This search looks for a crystal among 14 crystals of three elements whose effective hole mass comes to 1.739 mₑ, to within 0.090 mₑ. Each is calculated in turn with PBEsol in VASP 6.6.1.

Band gap of the candidates, from earlier calculations:

| candidate | band gap (eV) |
|---|---|
| Rb4HCl3 (Imma) | 3.31 |
| Mg3Al2S6 (R3) | 2.93 |
| AlGa5P6 (Pm) | 1.46 |
| Y2InN3 (Pmmm) | 0.50 |
| Li2CuI3 (P-3m1) | 1.62 |
| NbNO (C2/m) | 1.72 |
| TaSN (C2/m) | 0.90 |
| RbYTe2 (R-3m) | 1.16 |
| B5P4N (Cm) | 0.67 |
| Pt4SbP7 (R3) | 0.68 |
| NaYbTe2 (R-3m) | 1.06 |
| BaTi2O5 (C2) | 2.10 |
| In3AsO6 (R3) | 1.81 |
| LaTlSe2 (R-3m) | 1.44 |

Earlier results for crystals of three elements show that a larger band gap mostly comes with a larger effective hole mass. This guides the choice of candidate.

Pt4SbP7 is run first and gives 0.214 mₑ.

Result too low. Next candidate In3AsO6, band gap 1.81 eV, larger than before. Result 2.468 mₑ.

Linear estimate: band gap near 1.44 eV. LaTlSe2, at 1.44 eV, is nearest among those left and gives 0.314 mₑ.

Line through the last two results: band gap ≈ 1.68 eV. Nearest candidate left is NbNO at 1.72 eV. It gives 1.793 mₑ.

This crystal is the one the search was looking for.